This report tracks a search: we vary the pressure for HgO (rock salt) until its volume per atom reaches 13.2 Å³ within 0.1 Å³, calculating with r2SCAN in VASP. At present the workflow accepts just the settings 0, 4, 8, 12 and 16 GPa.

We begin with a run at 0 GPa, which gives 14.5 Å³. The current value is too high, and pressure lowers the volume per atom. The next run therefore uses 4 GPa and returns 14.1 Å³. The last two runs define a straight line that meets the target at roughly 13.0 GPa. We take 12 GPa, the nearest available setting, and obtain 13.5 Å³. A linear estimate from the last two runs puts the target near 16.0 GPa. We run the nearest available setting, 16 GPa, and get 13.2 Å³. The value is close enough to 13.2 Å³, so no further runs follow.